Searching films with (111) faces that contain chlorine for a wanted minimum direct gap

The question was which of 9 films with (111) faces that contain chlorine had a minimum direct gap of 2.611 eV, within 0.200 eV. We calculated the minimum direct gap one candidate at a time, with PBE in GPAW 26.7.0.

Earlier work had computed the mean nearest-neighbour distance for all candidates. The values follow.

```
candidate      crystal structure                               film  mean nearest-neighbour distance (Å)
K2PdCl6(111)               Fm-3m                             17.2 Å                               2.5862
Sr3Cl2F4(111)                  –            10 Å, Cl at the surface                               2.6107
Rb2TeCl6(111)              Fm-3m                             18.3 Å                               2.7968
CaCl2(111)              fluorite                              7.6 Å                               2.9125
BaCl2(111)              fluorite                             17.1 Å                               3.1896
Rb2TiCl6(111)              Fm-3m                             17.7 Å                               2.6262
Cs2TeCl6(111)              Fm-3m                             12.5 Å                               2.8238
Si3Cl(111)                     –  10 Å, H-capped, Cl at the surface                               2.2244
Cs2PbCl6(111)              Fm-3m                             12.5 Å                               2.8293
```

We relied on a trend seen in films with (111) faces that contain chlorine. Where the mean nearest-neighbour distance was larger, the minimum direct gap was mostly larger too. The next candidate was picked on that basis. We started with K2PdCl6(111). It gave 1.262 eV. Below the target. A crystal with a larger mean nearest-neighbour distance was needed. We took Rb2TeCl6(111) (2.7968 Å), which gave 2.748 eV. That was within the tolerance, so this crystal was the one sought. No more crystals were tried.